At which strain along [001] under uniaxial stress does the density of AlCuPt2 (P4/mmm) reach 14.616 g/cm³, within 0.007 g/cm³? Runs with PBEsol in VASP 6.6.1 answer this. Runs are restricted to 0, +1.2, +2.4 and +3.6 %, and the search is confined to these settings.

The search begins at 0 %, with a result of 14.662 g/cm³. It is known that stretching a crystal usually lowers its density. Because the current value is too high, the next run used +2.4 % and obtained 14.569 g/cm³.

A linear estimate puts the target at roughly +1.2 %, so the next run is at +1.2 %, the closest setting. It gives 14.618 g/cm³. Since the result is within the tolerance, the search ends.